The question: at which pressure does the lattice parameter a of Mn2AsBr (P3m1) reach 3.7643 Å, within 0.0100 Å? Calculations with rVV10 in the unnamed code answer it. Only the settings 0, 1, 2, 3 and 4 GPa are open to us.

The first run, at 1 GPa, gives 3.9482 Å. So far the value is too high. We know that pressure usually shortens the lattice parameters. The search therefore moves to 3 GPa. The result is 3.8272 Å. Fitting a straight line to the last two runs gives about 4.0 GPa. So the next run is at 4 GPa. It gives 3.7576 Å. The result is close enough to 3.7643 Å. The search is complete after three runs.

The table lists every run described above, in the order in which it was made.

| pressure (GPa) | a (Å) |
|---|---|
| 1 | 3.9482 |
| 3 | 3.8272 |
| 4 | 3.7576 |